Task: find which of 8 crystals of space group Cmmm that contain oxygen has a shear modulus of 101 GPa, within 2 GPa. Shear modulus is calculated one candidate at a time with SevenNet-l3i5 in SevenNet.

Earlier calculations give the mean nearest-neighbour distance for each candidate:

| candidate | mean nearest-neighbour distance (Å) |
|---|---|
| SnSiO4 | 1.8486 |
| MnGeO4 | 1.9101 |
| BiAsO4 | 1.9510 |
| LuTaO4 | 2.0287 |
| NbRu3O8 | 1.9865 |
| Zr2HfSiO8 | 1.9391 |
| BaSrHf2O6 | 2.2365 |
| HfTeO4 | 2.1175 |

Earlier results for crystals of space group Cmmm that contain oxygen show that those with a larger mean nearest-neighbour distance mostly have a lower shear modulus. This guides the choice of the next candidate. Candidate one, LuTaO4, yields 81 GPa. The result is below target. Next is Zr2HfSiO8, with a smaller mean nearest-neighbour distance of 1.9391 Å, giving 102 GPa. The target is met within the tolerance, and this crystal ends the search.